We look for the biaxial strain in the (010) plane at which HfTiSi2Ge2 (F222) has a density of 7.110 g/cm³, within 0.020 g/cm³. The runs use PBE in GPAW 26.7.0. Runs can be carried out at -1.6, -0.8, 0, +0.8 and +1.6 % and at no other setting.

At 0 %, the first run yields 7.304 g/cm³.

The current result is too high. It is known that stretching a crystal usually lowers its density. The search therefore moves to +0.8 %, which yields 7.204 g/cm³.

A straight line through the last two runs reaches the target at about +1.55 %. The nearest available setting is +1.6 %, which gives 7.106 g/cm³.

The result lies within the tolerance, and the search stops here, after three runs.